# Finding the right biaxial strain in the (110) plane for a chosen volume per atom in BaTiO3 (cubic perovskite)

For BaTiO3 (cubic perovskite), the aim is a volume per atom of 12.53 Å³, within 0.02 Å³. The question is what biaxial strain in the (110) plane gets there, and PBEsol calculations in VASP answer it. Not every setting is open to calculation. Runs can be carried out at -0.75, 0, +0.75 and +1.5 % only.

A first calculation is made at 0 %. It returns 12.65 Å³. It is well established that stretching a crystal usually gives it more volume. Given that the current value is too high, -0.75 % is the natural next choice, and it yields 12.52 Å³. With that, the target of 12.53 Å³ is met within the tolerance after two runs.